Searching crystals that contain gallium for a target band gap

The band gap of 10 crystals that contain gallium is calculated one by one with PBEsol in the unnamed code until one comes within 0.090 eV of 1.476 eV.

For each candidate, the mean nearest-neighbour distance is already known from earlier calculations and is given below.

<table>
<tr><th>candidate</th><th>structure</th><th>mean nearest-neighbour distance (Å)</th></tr>
<tr><td>AlGa4Sb4N</td><td>R3m</td><td>2.432</td></tr>
<tr><td>Ti2Ga</td><td>P6_3/mmc</td><td>2.620</td></tr>
<tr><td>AlGa6InN8</td><td>Pm</td><td>1.941</td></tr>
<tr><td>AlGa5N6</td><td>P31m</td><td>1.923</td></tr>
<tr><td>Ga7As3P4</td><td>R3</td><td>2.375</td></tr>
<tr><td>GaAuPdSn</td><td>P3m1</td><td>2.650</td></tr>
<tr><td>Ga3In5Ir4</td><td>P-43m</td><td>2.651</td></tr>
<tr><td>NaMgGaO3</td><td>C2/c</td><td>1.934</td></tr>
<tr><td>YSc2GaN4</td><td>I4/mmm</td><td>2.173</td></tr>
<tr><td>Al2Ga2SiO8</td><td>C2/m</td><td>1.778</td></tr>
</table>

Since earlier results for crystals that contain gallium show that those with a larger mean nearest-neighbour distance mostly have a smaller band gap, the mean nearest-neighbour distance of each candidate offered a guide to where its band gap would lie.

Starting with Ga3In5Ir4, the calculation gives 0.000 eV.

The result is too low. Turning to a smaller mean nearest-neighbour distance, the next candidate is Ga7As3P4 (2.375 Å), which gives 1.198 eV.

The result lies below the target. The next candidate therefore has a smaller mean nearest-neighbour distance: YSc2GaN4, at 2.173 Å, which gives 0.436 eV.

The rule of thumb does not hold for YSc2GaN4, whose result moved away from the target. Other factors besides the mean nearest-neighbour distance play a part, and the search goes on. With the value too low, a candidate with a smaller mean nearest-neighbour distance follows. AlGa5N6, whose mean nearest-neighbour distance is 1.923 Å, gives 2.238 eV.

According to a straight line through the last two results, a mean nearest-neighbour distance of about 2.029 Å should meet the target. The closest of the remaining crystals is AlGa6InN8, with 1.941 Å, which gives 1.460 eV.

This matches the target of 1.476 eV, so the search stops with this crystal.